We look for a crystal with a formation energy of −0.52 eV/atom, within 0.06 eV/atom. There are 11 crystals of three elements to choose from. Each candidate is calculated on its own, with PBE in CP2K.

Earlier calculations provide one more number per candidate, the mean nearest-neighbour distance. See the table.

```json
[
  {"candidate": "Al4AsP3", "structure": "Amm2", "mean nearest-neighbour distance (Å)": 2.3971},
  {"candidate": "ZrTaC2", "structure": "P3m1", "mean nearest-neighbour distance (Å)": 2.2713},
  {"candidate": "ZnSnO3", "structure": "C2/m", "mean nearest-neighbour distance (Å)": 1.9934},
  {"candidate": "Ga2Cd3Pt3", "structure": "Pmm2", "mean nearest-neighbour distance (Å)": 2.6295},
  {"candidate": "ZrHf3Si4", "structure": "Pm", "mean nearest-neighbour distance (Å)": 2.5963},
  {"candidate": "Zn2SnTe3", "structure": "I4/mmm", "mean nearest-neighbour distance (Å)": 2.9169},
  {"candidate": "Ta3NbC4", "structure": "Cmmm", "mean nearest-neighbour distance (Å)": 2.2218},
  {"candidate": "CuAg2Sn", "structure": "P2_1/m", "mean nearest-neighbour distance (Å)": 2.8116},
  {"candidate": "CrMoC2", "structure": "P4/mmm", "mean nearest-neighbour distance (Å)": 2.1162},
  {"candidate": "Ti3SnO8", "structure": "P3m1", "mean nearest-neighbour distance (Å)": 1.8216},
  {"candidate": "MgAl10In", "structure": "C2/m", "mean nearest-neighbour distance (Å)": 2.8676}
]
```

We use a trend from earlier results. In crystals of three elements, a larger mean nearest-neighbour distance usually comes with a higher formation energy.

The first candidate is CuAg2Sn. The calculation gives 0.05 eV/atom.

The result is too high. Next comes a crystal with a smaller mean nearest-neighbour distance. We take ZrHf3Si4 (2.5963 Å) and get −0.87 eV/atom.

From the last two points, a straight line suggests a mean nearest-neighbour distance near 2.6782 Å. We take Ga2Cd3Pt3, which has 2.6295 Å. The result is −0.22 eV/atom.

The search ends here without a match. From the results so far and the search rule, the wanted crystal should have a mean nearest-neighbour distance between 2.5963 Å and 2.6295 Å. No untried candidate lies in that range. The closest result was for Ga2Cd3Pt3, with −0.22 eV/atom.